The question in this part is which of 10 crystals that contain sulfur has a mean nearest-neighbour distance of 2.5626 Å, within 0.0300 Å, where the mean nearest-neighbour distance is calculated for one candidate at a time with rev-vdW-DF2 in VASP. Each candidate is listed below together with its mean atomic mass, which was known in advance.

```
candidate	structure	mean atomic mass (u)
ReW3Se3S5	P3m1	94.6
BS	P-3m1	21.4
Hf3Se2S4	P3m1	91.3
CoSbSO2	Pmm2	49.0
ZnPbS2	Cm	84.2
Ga2NiS4	P-3m1	46.6
AgCSN	P2_1/m	41.5
Sn8Se7S	P1	95.9
In2SeS	Pm	85.2
B2S3	R-3c	23.6
```

Earlier results for crystals that contain sulfur show that those with a higher mean atomic mass mostly also have a larger mean nearest-neighbour distance, and this trend was used to guide the choice of candidates.

The first calculation was done for B2S3, and the result is 1.8242 Å. The value is below the target, so the search moves to a candidate with a higher mean atomic mass. This is ZnPbS2, whose mean atomic mass is 84.2 u, and it gives 2.4315 Å. The result is too low, which points to a higher mean atomic mass. The next candidate is therefore Sn8Se7S, with a mean atomic mass of 95.9 u, and it gives 2.7369 Å. According to a straight line through the last two results, a mean atomic mass of about 89.2 u should meet the target. The closest of the remaining crystals is Hf3Se2S4, with 91.3 u, which gives 2.5715 Å. With a result of 2.5715 Å, Hf3Se2S4 meets the target of 2.5626 Å, and the search was completed in four runs.